On the choice of biaxial strain in the (001) plane that gives Si2Ge3Sn (Imm2) a desired minimum direct gap

Calculations with RPBE in VASP are used to determine the biaxial strain in the (001) plane at which Si2Ge3Sn (Imm2) attains a minimum direct gap of 0.417 eV, to within 0.010 eV. Before these calculations were made, the structures had been relaxed with a different method, PBE. At our disposal are runs at the settings -2.4, -1.2, 0 and +1.2 % and at no others, and it is within this set that the answer has to be found.

At 0 %, the starting point, the result is 0.349 eV. This is too low, and since a single run does not show which way to go, a second run is made at -1.2 %. It gives 0.421 eV. That is close enough to 0.417 eV, so no further run is needed.